# Share of K replaced by Na needed for a given mean nearest-neighbour distance in K2Te (antifluorite)

This search looks for the share of K replaced by Na at which the mean nearest-neighbour distance of K2Te (antifluorite) comes to 3.3543 Å, to within 0.0200 Å. SCAN calculations, run in VASP. Only 0, 25, 50, 75 and 100 % are open for calculation.

The first calculation, at 25 %, returns 3.4284 Å. Above target. One run does not show which way to go, so 75 % is tried next: 3.2172 Å. A straight line through the last two runs reaches the target near 43 %. Nearest available setting 50 % gives 3.3604 Å. Close enough to the target of 3.3543 Å. Search finished.